Setting the biaxial strain in the (001) plane to get the target volume per atom for HgSe (zinc blende)

I wanted to find the biaxial strain in the (001) plane at which HgSe (zinc blende) has a volume per atom of 29.09 Å³ (tolerance 0.05 Å³), so I ran LAMMPS 22 Jul 2025 with Stillinger-Weber at several settings. I can't choose the setting freely. The runs can be done at 0, +1.5, +3 and +4.5 % and at no other values.

Starting at +3 %, I got a value of 28.79 Å³. The value so far was too low. Since stretching a crystal usually gives it more volume, I knew which side to go to, and the next run at +4.5 % gave 29.08 Å³. That falls within the tolerance, so I did not need further runs. It took two runs in all.